### Value of biaxial strain in the (001) plane giving a required effective electron mass for ZrHfSiGeO8 (I-4m2)

The effective electron mass of ZrHfSiGeO8 (I-4m2) is to reach 1.721 mₑ, within 0.050 mₑ, by choice of the biaxial strain in the (001) plane. Runs use PBE in CP2K 2026.2. The available settings are limited to 0, +1.2, +2.4 and +3.6 %.

The search starts at 0 %, with a result of 1.507 mₑ. Run one, at the limit of the range, gave too low a value, which leaves the settings on one side. Of these, +2.4 % is next and yields 2.068 mₑ. A straight line through the last two runs reaches the target at about +0.9 %. The nearest available setting, +1.2 %, gives 1.749 mₑ. That is close enough to the target, so the search stops here.